The density of Li3Al2 (R-3m) was to be brought to 1.46 g/cm³, within 0.01 g/cm³, by choosing the biaxial strain in the (11-20) plane. Each run used MACE-MPA-0 in MACE 0.3.16. Runs were possible only at 0, +1.2, +2.4 and +3.6 %.

At 0 %, the first run gave 1.56 g/cm³.

The value so far was too high. Since stretching a crystal usually lowers its density, the next run used +2.4 %, which gave 1.50 g/cm³.

From a straight line through the last two points, the target lay at about +4.0 %. A run at the nearest available setting, +3.6 %, returned 1.47 g/cm³.

As this lay within the tolerance, the search stopped here, having used three runs.

The table below records every run from this study in the order it was carried out.

| strain (%) | density (g/cm³) |
|---|---|
| 0 | 1.56 |
| 2.4 | 1.50 |
| 3.6 | 1.47 |